**Which of the crystals of three elements reaches the wanted volume per atom**

We searched 9 crystals of three elements for one with a volume per atom of 8.63 Å³, to within 0.40 Å³. Candidates were calculated one after the other with PET-OMAD-S in UPET. Before the search, the mean atomic mass of each candidate was already available. It is listed below.

| candidate | structure | mean atomic mass (u) |
|---|---|---|
| Si2Ge7Sn3 | Cm | 76.7 |
| SrTiO3 | Amm2 | 36.7 |
| ZnInGe | half-Heusler | 84.3 |
| AlCoO3 | R-3 | 26.8 |
| WMo3N2 | Imm2 | 83.3 |
| Ga7As3N4 | R3m | 54.9 |
| Zr4CN3 | R-3m | 52.4 |
| ZnCo3Si5 | P3m1 | 42.5 |
| Ca2Ni6P5 | I4/mmm | 45.2 |

For crystals of three elements, earlier results indicate that the volume per atom is mostly larger where the mean atomic mass is higher. The choice of candidates follows this trend. We started with Ga7As3N4, which gives 15.72 Å³. Too high a value calls for a lower mean atomic mass. The next candidate is AlCoO3, at 26.8 u, and it gives 8.48 Å³. This crystal therefore meets the requirement, and no further candidates need to be calculated.